The minimum direct gap of SnO (Cmc2_1) was to be brought to 2.10 eV, within 0.01 eV, by choosing the pressure. Each run used HSE06@PBE in GPAW. The crystal structures had been relaxed with PBE+D3(BJ) before these calculations. Runs were possible only at 0, 0.5, 1 and 2 GPa.

Run 1 was made at 0.5 GPa and gave 2.23 eV. One run above the target left the direction open, so the next was made at 0 GPa. It gave 2.28 eV.

A straight line through the two latest runs gave about 1.80 GPa for the target, so the next run was at 2 GPa, the closest available. It gave 2.10 eV. The result fell inside the tolerance, so no further runs were made. The search took three runs.